**Target lattice parameter a search across crystals of space group R-3m that contain bismuth**

Which of 12 crystals of space group R-3m that contain bismuth reaches a lattice parameter a of 4.504 Å, within 0.030 Å? We compute candidates one by one using LDA in VASP 6.6.1. Each candidate comes with a known mean atomic mass, as follows:

| candidate | mean atomic mass (u) |
|---|---|
| AgBiO2 | 87.2 |
| CuBi | 136.3 |
| Bi | 209.0 |
| GeBi2Te4 | 143.0 |
| Bi2S3 | 102.8 |
| LiBiF4 | 48.7 |
| PbBi | 208.1 |
| Bi2Te3 | 160.2 |
| Bi2Se3 | 131.0 |
| InBi | 161.9 |
| PbBi2Te4 | 162.2 |
| NaBiF4 | 51.3 |

For crystals of space group R-3m that contain bismuth, earlier results link a higher mean atomic mass to a larger lattice parameter a in most cases. That guides which candidate comes next.

GeBi2Te4 goes first, with a lattice parameter a of 4.298 Å. Below target, so a higher mean atomic mass is next: InBi (161.9 u) gives 3.421 Å. InBi goes the wrong way despite its mean atomic mass. The mean atomic mass alone does not decide the outcome, and the search goes on. We need a higher value and turn to Bi, with a higher mean atomic mass of 209.0 u. It returns 4.502 Å. That settles it. This crystal is the one sought, found after three runs.